I looked for the strain along [001] under uniaxial stress at which BaTiO3 (Amm2) has an electronic permittivity of 6.105, within 0.020. The runs used PBEsol in VASP. We can only run it at -1.5, -0.75, 0, +0.75 and +1.5 %.

I started at −1.5 %. That gave 6.219. The value from the first run was too high, and that run already used an extreme setting. So the search can only go one way. 0 % comes next and gives 6.025.

From the last two runs, a linear estimate gives roughly −0.62 %. So I ran −0.75 %, the nearest setting. That gave 6.118. This lies within the tolerance of the target. The search took three runs.